Matching a wanted electron affinity across films that contain selenium

The task: find one of 9 films that contain selenium whose electron affinity is 5.328 eV, within 0.060 eV. We calculate candidates one by one with PBEsol in the unnamed code. Earlier work gives us the band gap for all candidates. The table collects them.

| candidate | crystal structure | film | band gap (eV) |
|---|---|---|---|
| Zn2CdSe2S(11-20) | P3m1 | 6.0 Å | 1.9 |
| Zn2BeSe2S(11-20) | P3m1 | 5.7 Å | 2.0 |
| Ba2HfSe4(100) | I4/mmm | 5.1 Å | 1.6 |
| Zn2BeTeSe2(11-20) | P3m1 | 6.0 Å | 1.7 |
| SnSeS(110) | Imma | 5.3 Å | 1.0 |
| Be4CdSe2S3(11-20) | R3m | 5.4 Å | 2.3 |
| Zn4Se3S(11-20) | R3m | 3.9 Å | 2.5 |
| Ag2HgGeSe4(100) | I-42m | 14.7 Å | 0.5 |
| ZnHg4Te4Se(11-20) | R3m | 6.7 Å | 0.8 |

Earlier results for films that contain selenium show that those with a larger band gap mostly have a smaller electron affinity. We use this to guide the choice.

First we calculate Zn2BeTeSe2(11-20). We get 3.948 eV.

The value falls short. We choose Ag2HgGeSe4(100), whose band gap of 0.5 eV is smaller. The calculation yields 5.295 eV.

This is within the tolerance of the target, and the search stops after two runs.